### Finding a crystal with a wanted minimum direct gap among crystals of space group P4/mmm

There are 13 crystals of space group P4/mmm to choose from, and the one wanted has a minimum direct gap of 2.3 eV, to within 0.1 eV. Its minimum direct gap is found by calculations with r2SCAN in VASP 6.6.1, done for one candidate after another.

The formation energy of each candidate is already known from earlier calculations and is listed in the table below.

```
candidate    formation energy (eV/atom)
SrTi2SnO6                       -2.9438
Ba3ZrTi2O9                      -3.5029
MoTe3O12                        -1.1556
K3TaV2O9                        -2.5313
Mg4SiGe                         -0.2768
RbAlF4                          -3.6756
HfSiO4                          -2.6016
Ca6SiSnO2                       -1.7257
CsRbH2                          -0.2486
Ba4Ti5PbO15                     -3.2717
HfTi2Pb3O9                      -2.6576
SrHf2SnO6                       -3.1808
SrZr2SnO6                       -3.0580
```

Earlier results for crystals of space group P4/mmm show that those with a higher formation energy mostly have a lower value of the minimum direct gap. This was used to guide the choice of candidates.

1. Starting with HfSiO4, the minimum direct gap comes out as 0.6 eV.
2. Since the result is below the target, a crystal with a lower formation energy is chosen next. This is Ba3ZrTi2O9, whose formation energy is -3.5029 eV/atom, and it gives 2.4 eV.

Since this lies within the tolerance, this crystal is the one being searched for.